Which of 10 crystals that contain gallium has a band gap of 2.303 eV, within 0.070 eV? The band gap is calculated for one candidate at a time with PBE0@PBE in GPAW. The geometries were taken from a preceding relaxation with PBEsol. As a guide, the known values of the mean atomic mass are listed below for each candidate.

| candidate | structure | mean atomic mass (u) |
|---|---|---|
| Al3Ga3AsP5 | Cm | 43.3 |
| Al2GaAsP2 | Cm | 43.4 |
| Y2GaN3 | I4/mmm | 48.3 |
| Li3AlGa2S5O | Cm | 30.3 |
| Y2GaInO6 | P-6m2 | 45.8 |
| GaIn2P3 | Imm2 | 65.4 |
| LiGaS2 | P-4m2 | 35.2 |
| AlGaBi2O6 | P-6m2 | 61.1 |
| Al2GaIn3P6 | P3m1 | 54.5 |
| Al2GaAs2P | Imm2 | 50.8 |

The choice of the next candidate follows a tendency seen in earlier results for crystals that contain gallium, where a higher mean atomic mass mostly goes with a smaller band gap.

A first calculation for Y2GaInO6 yields 4.644 eV. The result lies above the target. Moving to a higher mean atomic mass, we calculate GaIn2P3 (mean atomic mass 65.4 u) and find 2.272 eV. With this result, the crystal sought has been found, after two runs in total.